Calculations with Stillinger-Weber in LAMMPS 22 Jul 2025 are used to find the strain along [0001] under uniaxial stress at which the mean nearest-neighbour distance of GaN (wurtzite) equals 1.9266 Å within 0.0010 Å. Only the settings -3, -2, -1 and 0 % are available for calculation, and no values in between can be run.

At 0 %, the first calculation gives 1.9538 Å. It is known that stretching a crystal usually moves its atoms apart. Because the current value is too high, the next run used -2 % and obtained 1.9349 Å.

Drawing a straight line through the last two results puts the target near -2.9 %. The run at -3 %, the nearest setting, gives 1.9260 Å. That result is within the tolerance, and the search stops after three runs.